### Finding the biaxial strain in the (0001) plane that gives Cs4CdHgTe2 (R-3m) a desired density

At which biaxial strain in the (0001) plane does the density of Cs4CdHgTe2 (R-3m) come to 4.831 g/cm³, within a tolerance of 0.010 g/cm³? To answer this, a series of PBE calculations was run in VASP 6.6.1. Calculations are available only at -2, -1, 0, +1 and +2 %, so the answer can be given only in terms of these settings.

The first setting tried is 0 %, which gives 4.794 g/cm³.

The value obtained so far is too low, and since stretching a crystal usually lowers its density, the next run was placed at -1 %, which gave 4.866 g/cm³.

Since the target of 4.831 g/cm³ falls between the results at -1 % and 0 %, two adjacent settings, and neither is within the tolerance, the search concludes without a match. The nearer of the two is -1 %, which gave 4.866 g/cm³, and a linear interpolation suggests that the target would be reached near -0.5 %.